The task is to identify, among 8 crystals of space group R-3m, a crystal whose minimum direct gap equals 4.454 eV within 0.090 eV. Calculations are performed with LAK in VASP for one candidate at a time. As a preliminary step, the crystal structures had been relaxed with PBE+D3(BJ), and these structures were then used unchanged. The table below gives the known mean atomic mass of all candidates.

```
candidate  mean atomic mass (u)
Sc2Te3                     94.5
PbI2                      153.7
CdCl2                      61.1
Bi2Se3                    131.0
Bi2Te3                    160.2
Bi2S3                     102.8
Bi2TeSe2                  140.7
Bi2Te2Se                  150.4
```

Earlier results for crystals of space group R-3m show that those with a higher mean atomic mass mostly have a smaller minimum direct gap, and this guides the choice of the next candidate.

The search starts with Bi2Se3, whose minimum direct gap is calculated to be 0.712 eV.

This is too low, so the next candidate should have a lower mean atomic mass. We choose CdCl2, whose mean atomic mass is 61.1 u, and obtain 4.505 eV.

That agrees with the target of 4.454 eV closely enough, so this is the crystal in question, and the search stops.